**The maximum zone-centre phonon frequency without LO shift of crystals with the Heusler structure and a search for a chosen value**

The question here was which of the 13 crystals with the Heusler structure reaches a maximum zone-centre phonon frequency without LO shift of 155.23 cm⁻¹ to within 7.00 cm⁻¹. I used r2SCAN in the unnamed plane-wave code and calculated the candidates one after the other. Earlier calculations give the volume per atom for every candidate. I list them below.

```
candidate  volume per atom (Å³)
NbNiMo2                   14.96
TiAlNi2                   12.49
Ta2HgMo                   17.78
CrCo2Ge                   11.50
NbAl2Ni                   14.32
LiCo2Ge                   10.63
TiNbMo2                   16.18
Ta2ZnMo                   16.40
Mg2ZnAg                   17.70
PaInRu2                   18.39
TiAl2Co                   13.68
AlNi2W                    12.60
Ta2CdMo                   17.69
```

Earlier results for crystals with the Heusler structure show that those with a larger volume per atom mostly have a lower maximum zone-centre phonon frequency without LO shift. I used this to guide my choice.

The first candidate I calculated was AlNi2W, and its maximum zone-centre phonon frequency without LO shift came out as 312.93 cm⁻¹. This was too high, so I chose a crystal with a larger volume per atom next: Ta2CdMo, whose volume per atom is 17.69 Å³. It gave 199.89 cm⁻¹. Since the result was above the target, I moved to a larger volume per atom and tried PaInRu2 (18.39 Å³), which gave 159.47 cm⁻¹. This crystal is the one I was looking for, so the search ended there.